Take BaNaTiBiO6 (F-43m). Which strain along [001] under uniaxial stress gives it a mean nearest-neighbour distance of 2.1537 Å, to within 0.0009 Å? We'll find out by running PBEsol in CP2K. The choices are -2, -1, 0, +1 and +2 %. Those are the only settings we can run.

At 0 %, the result is 2.1624 Å. That's our starting point. The last value was too high. We know stretching a crystal usually moves its atoms apart. That tells us the side to search. −2 % is next, and it gives 2.1457 Å. A linear estimate from the last two runs says about −1.0 %. Closest available is −1 %. It gives 2.1540 Å. That is close enough to 2.1537 Å. The search is done after three runs.